### Finding a target mean nearest-neighbour distance among crystals that contain iron

The task here is to find, among 10 crystals that contain iron, a crystal whose mean nearest-neighbour distance is 2.43 Å within 0.01 Å. Each candidate is calculated in turn with LDA in the unnamed code.

As a guide, the following table lists the known mean atomic mass of each candidate.

| candidate | structure | mean atomic mass (u) |
|---|---|---|
| Ti2Fe4SnC | P4/mmm | 56.23 |
| Fe5Co4Ni | P4/mmm | 57.36 |
| FeCo5Pd2 | P3m1 | 70.42 |
| FeNi | CsCl type | 57.27 |
| Fe3CoNi8 | P2/m | 58.00 |
| LaFeAsSe | P4/nmm | 87.16 |
| Al3Fe5 | Cmmm | 45.02 |
| ZnFeTe2 | R3m | 94.11 |
| FeNiS2 | Fd-3m | 44.66 |
| Li4Fe4TeSe3S4 | P3m1 | 46.49 |

The search is guided by a trend seen in earlier results for crystals that contain iron, namely that those with a higher mean atomic mass mostly also have a larger mean nearest-neighbour distance.

For FeNi, the first candidate, the calculation yields 2.40 Å. We are below the target, so a crystal with a higher mean atomic mass comes next. For Fe3CoNi8, with 58.00 u, the value is 2.42 Å. Since the result falls within the tolerance, the search ends with this crystal.